For MgZn2Ag (Heusler), at which pressure does the volume per atom come to 14.84 Å³ within 0.09 Å³? This is settled by PBE+D3(BJ) calculations in CP2K. The set-up allows 0, 4, 8 and 12 GPa only, so any answer has to come from one of these.

Starting at 0 GPa, the result is 16.10 Å³. Because pressure lowers the volume per atom, and the current value is too high, 4 GPa is the setting to try next. It gives 15.36 Å³. On a straight line through the last two results, the target would lie at about 6.8 GPa. The nearest setting to hand is 8 GPa. It gives 14.79 Å³. Inside the tolerance, so no further runs are needed. Three runs in all.